The aim of this search is to find which of 13 crystals that contain cadmium has a formation energy of -0.25 eV/atom, within 0.04 eV/atom. The formation energy is calculated for one candidate at a time with PBEsol in Quantum ESPRESSO 7.5. The table below gives the known mean atomic mass for every candidate.

```
candidate           mean atomic mass (u)
La2CdNiO6 (R-3)                     54.5
V2ZnCdS7 (C2)                       45.8
CdSe (rock salt)                    95.7
ZrCdAu6Se4S2 (P1)                  126.1
CdSe (NiAs type)                    95.7
Cd3Te2Se (I-4m2)                   111.9
Mg2Zn3CdS6 (P31m)                   45.8
MgCdSnS3 (P3m1)                     58.6
Cd3SbP (Pmm2)                       98.0
ZrCdAu6SeS5 (P1)                   116.1
Zn5Cd2Te7 (R3m)                    103.2
Mg4Cd4Te7Se (P3m1)                  94.9
HfCdBi2 (R-3m)                     177.2
```

The choice among the candidates draws on earlier results for crystals that contain cadmium, in which those with a higher mean atomic mass mostly also have a higher formation energy.

The search started from Mg2Zn3CdS6, for which the calculated formation energy is -0.97 eV/atom.

Since the value falls short of the target, the next candidate was chosen with a higher mean atomic mass. This is Mg4Cd4Te7Se, at 94.9 u, and the result was -0.62 eV/atom.

The result lies below the target. Accordingly, ZrCdAu6SeS5 was selected, whose mean atomic mass of 116.1 u is higher. Its calculation yielded -0.28 eV/atom.

The target is thus met by ZrCdAu6SeS5, at -0.28 eV/atom.